This part looks for the biaxial strain in the (001) plane that gives In4Se3 (Pnnm) a density of 5.941 g/cm³, within 0.010 g/cm³. All runs use PET-OMAD-S in UPET 0.3.1. The workflow supports runs at 0, +1.2, +2.4 and +3.6 % and at no other settings.

We start at 0 %, which gives 6.120 g/cm³. With the value too high at this point, the physics helps: stretching a crystal usually lowers its density. Following that, the next setting is +2.4 %, which gave 5.942 g/cm³. With that, the result is within the tolerance and the search is done.